# Search for the pressure at which AuPd2 (Cmcm) reaches a target lattice parameter b

The pressure at which the lattice parameter b of AuPd2 (Cmcm) equals 11.7703 Å within 0.0080 Å is sought. Calculations are carried out with EAM in LAMMPS. Calculations can be performed only at 0, 2, 4 and 8 GPa.

The first run is made at 0 GPa and gives 11.8577 Å. Because pressure usually shortens the lattice parameters and the current value is too high, 4 GPa is chosen for the next run. It yields 11.7698 Å. The target is thereby met within the tolerance, so no further runs are made. If the results are interpolated, a value of exactly 11.7703 Å corresponds to a setting of about 3.98 GPa.